My aim was to find the pressure for which the Young's modulus of Ta (bcc) comes to 85.19 GPa with an accuracy of 1.00 GPa. I did this with PET-OMAD-S in UPET 0.3.1. Runs were possible only at 0, 4, 8, 12 and 16 GPa, so I had to choose from these values.

At 0 GPa, where I began, the value came out as 73.69 GPa. Since I had started at one end of the range and the result was too low, I could only move in one direction. I chose 4 GPa next, and it gave 79.51 GPa. I drew a straight line through my last two results, which crosses the target near 7.9 GPa. The nearest setting available was 8 GPa, giving 85.72 GPa. That is close enough to the target of 85.19 GPa, and the search ended after three runs.